**The strain along [0001] under uniaxial stress required for a given band gap of MgZn3O4 (P3m1)**

For MgZn3O4 (P3m1), the strain along [0001] under uniaxial stress is sought at which the band gap equals 1.04 eV, within 0.01 eV. Calculations with LDA, carried out in CP2K, provide the answer. The available settings are restricted to 0, +1.5, +3 and +4.5 %, and no intermediate values can be computed.

The first run, at 0 %, gives 1.11 eV. The search began at a setting at the edge of the range, where the value proved too high. This leaves settings on a single side, of which +1.5 % comes next. Its result is 1.08 eV. A straight line through the last two runs reaches the target at about +3.5 %. The nearest available setting is +3 %, which gives 1.04 eV. This result agrees with the target of 1.04 eV within the tolerance, and the search ends after three runs.